The task is to find the biaxial strain in the (010) plane at which the strain normal to the plane of Si3Ge2SnC2 (Pm) reaches 0.8 %, within 0.1 %. Calculations with r2SCAN in GPAW 26.7.0 answer this. Calculations are available only at -1.6, -0.8, +0.8 and +1.6 %.

The search starts at +1.6 %. The result is -0.7 %. A result that is too low calls for a change of setting. The change is chosen because a crystal that is stretched in a plane usually gets thinner across it. -0.8 % is taken next. It yields 0.4 %. A straight line through the last two runs reaches the target at about -1.67 %. The nearest available setting is -1.6 %. It gives 0.8 %. The target of 0.8 % is reached within the tolerance. The search ends after three runs.

All runs are collected in the following table. They appear in the order in which they were carried out.

<table>
<tr><th>strain (%)</th><th>normal strain (%)</th></tr>
<tr><td>1.6</td><td>-0.7</td></tr>
<tr><td>-0.8</td><td>0.4</td></tr>
<tr><td>-1.6</td><td>0.8</td></tr>
</table>